This section determines the pressure for which the lattice parameter c of Cs2ZnPbBr6 (Pmm2) is 5.75 Å within 0.01 Å. All runs use LDA in the unnamed code. Runs are available at 0, 1, 2 and 3 GPa and at no intermediate or further settings.

The run at 0 GPa is the first and gives 5.90 Å. Because pressure usually shortens the lattice parameters, a value that is too high indicates which side to search. The next setting was 2 GPa, and the result was 5.74 Å. This is sufficiently close to the target of 5.75 Å, so the search ends after two runs.